Crystals of space group P3m1 that contain arsenic screened for a given longitudinal speed of sound

We searched 9 crystals of space group P3m1 that contain arsenic for one with a longitudinal speed of sound of 5.37 km/s, within 0.10 km/s, calculating the longitudinal speed of sound of each candidate in turn with PBE in CP2K.

Earlier calculations had given the mean nearest-neighbour distance for every candidate. The values were as follows.

| candidate | mean nearest-neighbour distance (Å) |
|---|---|
| B3BiSbAs | 2.203 |
| Al2InAs3 | 2.512 |
| InSbAsN | 2.381 |
| Al3As2P | 2.433 |
| In4Sb2AsP | 2.722 |
| B3AsPN | 1.805 |
| B3SbAsP | 2.061 |
| Al2AsN | 2.064 |
| Al3SbAs2 | 2.515 |

Among crystals of space group P3m1 that contain arsenic, earlier results indicated that the longitudinal speed of sound was mostly lower where the mean nearest-neighbour distance was larger. The search was guided by this.

The first candidate was InSbAsN, whose longitudinal speed of sound came out at 3.94 km/s. Since the value was too low, the next candidate had a smaller mean nearest-neighbour distance. This was Al2AsN, with a mean nearest-neighbour distance of 2.064 Å, and it gave 6.47 km/s. From the last two results, a linear estimate pointed to a mean nearest-neighbour distance of about 2.202 Å. Among the remaining candidates, B3BiSbAs was closest, with 2.203 Å, and its result was 5.47 km/s. That result matched 5.37 km/s within the tolerance, so the search stopped after three runs.